The aim is to find which of 12 crystals of four elements has an effective electron mass of 0.37 mₑ, within 0.04 mₑ. The effective electron mass is calculated for one candidate at a time with r2SCAN in VASP 6.6.1. Earlier calculations give the minimum direct gap for every candidate, as shown in the following table.

\begin{tabular}{lrr}
\hline
candidate & structure & minimum direct gap (eV) \\
\hline
Zn2Pb6Se5S3 & Pm & 0.988 \\
Hf2WMoO10 & Pm & 1.446 \\
ScGa2InO6 & R3 & 3.652 \\
NaBeAgF4 & P6\_3 & 3.031 \\
BaZr2PbO6 & Cm & 4.320 \\
Y2AlInN4 & P3m1 & 1.487 \\
BaSc2TiO6 & R32 & 2.522 \\
SrAl2B2Se7 & R32 & 2.335 \\
AlBPN & P3m1 & 1.714 \\
Ga2CdSiAs4 & I-42m & 0.779 \\
YSc2In3N6 & Cm & 1.519 \\
ZnCd2Te2Se & I-4m2 & 1.073 \\
\hline
\end{tabular}

In earlier results for crystals of four elements, the minimum direct gap and the effective electron mass mostly rise together: a larger minimum direct gap comes with a larger effective electron mass. This is used to select candidates. Starting with BaSc2TiO6, the result is 1.13 mₑ. Above target. Next is Ga2CdSiAs4, chosen for its smaller minimum direct gap (0.779 eV), with the result 0.06 mₑ. On a linear estimate, the target corresponds to a minimum direct gap of about 1.284 eV. Among the candidates not yet tried, Hf2WMoO10 is closest with 1.446 eV. Its result is 0.98 mₑ. Fitting a straight line to the last two points gives a target minimum direct gap near 1.004 eV. Zn2Pb6Se5S3, with 0.988 eV, is the nearest candidate left and gives 0.36 mₑ. The result matches the target of 0.37 mₑ within the tolerance, so this crystal is the one sought.